I want the biaxial strain in the (100) plane at which V2W2Te3S5 (Cm) has a strain normal to the plane of 1.0 %, to within 0.2 %. To find it, I run r2SCAN+D3(BJ) calculations in the unnamed code. Only the following settings can be computed: -2.4, -1.2, +1.2 and +2.4 %.

I start at +2.4 %, which gives -1.2 %. +1.2 % is the next setting I try, because the value is too low and a crystal that is stretched in a plane usually gets thinner across it. It yields -0.6 %. I draw a straight line through the last two results. It meets the target near -2.0 %, so I run at -2.4 %, the closest setting, and get 1.6 %. The straight line through the last two runs crosses the target at about -1.4 %. I therefore calculate at -1.2 %, the nearest setting, which yields 0.7 %. Since -2.4 % and -1.2 % are adjacent settings whose results straddle the target of 1.0 %, and both fall outside the tolerance, no setting succeeds. I report -1.2 % as the closest, with 0.7 %, and an interpolated estimate of about -1.6 %.